At which pressure does the volume per atom of NiRu2SiGe2 (P3m1) come to 12.78 Å³, within 0.03 Å³? I settle this with PBEsol calculations in GPAW. I can run the calculations only at the following settings: 0, 3, 6, 9 and 12 GPa.

Run 1 is at 0 GPa. It gives 12.95 Å³. The last run left the value too high. Given that pressure lowers the volume per atom, the next setting should be 3 GPa. With it I get 12.78 Å³. This is close enough to 12.78 Å³, so no further run is needed.